The task is to find the biaxial strain in the (100) plane at which Sr2MoO4 (I4/mmm) has a mean nearest-neighbour distance of 2.102 Å. A deviation of 0.002 Å is allowed. Each run uses PBEsol in the unnamed code. Settings in between cannot be run. The allowed settings are -1.6, -0.8, 0, +0.8 and +1.6 %.

We begin with 0 %. This gives 2.115 Å. The last result was too high. The next step follows from the fact that stretching a crystal usually moves its atoms apart. We therefore try -1.6 %. The run gives 2.090 Å. By a straight line through the last two points, the target lies at about -0.83 %. We run at -0.8 %, the nearest setting. This gives 2.102 Å. The tolerance is met. The search took three runs in total.